Which of 13 crystals of space group R3m that contain phosphorus has a minimum direct gap of 1.860 eV, to within 0.100 eV? We calculate the minimum direct gap with TASK in VASP 6.6.1, one candidate at a time. The atomic positions and cell shapes come from an earlier relaxation with r2SCAN.

We start from the mean atomic mass of the candidates, known in advance and given in the following table.

| candidate | mean atomic mass (u) |
|---|---|
| Ga2In5P7 | 66.5 |
| Al5SbAs3P | 51.2 |
| Al2SbP | 51.7 |
| Ga5SbAs3P | 72.6 |
| Ga7As3P4 | 59.8 |
| AlIn3As2P2 | 72.9 |
| Al5As2PN2 | 34.4 |
| In7As3P4 | 82.3 |
| B5SbAs3P | 43.2 |
| Al4AsP3 | 34.5 |
| B4AsP3 | 26.4 |
| In4AsP3 | 78.4 |
| Ga4AsP3 | 55.8 |

A useful guide comes from earlier results for crystals of space group R3m that contain phosphorus. Those with a higher mean atomic mass mostly have a smaller minimum direct gap, so we pick candidates with this in mind. The first candidate is Ga4AsP3, and its minimum direct gap comes out as 2.192 eV. Too high, then, and so the next candidate should have a higher mean atomic mass. We take Ga7As3P4 (59.8 u) and find 1.853 eV. That is close enough to the target of 1.860 eV, so this crystal is our answer.